## Finding the biaxial strain in the (100) plane that gives MgZn7O8 (Cm) a specified mean nearest-neighbour distance

The task is to find the biaxial strain in the (100) plane at which the mean nearest-neighbour distance of MgZn7O8 (Cm) reaches 1.9794 Å, within 0.0008 Å. This is answered by calculations with PBEsol in VASP 6.6.1. The settings for which runs can be made are limited to -1.6, -0.8, 0, +0.8 and +1.6 %. Values between or beyond these cannot be calculated.

At +0.8 %, the first calculation yields 1.9747 Å.

It is known that stretching a crystal usually moves its atoms apart. As the value so far is too low, the next setting lies on the side this indicates, and the run at +1.6 % gives 1.9790 Å.

This lies within the tolerance of the target value, and no further runs are needed.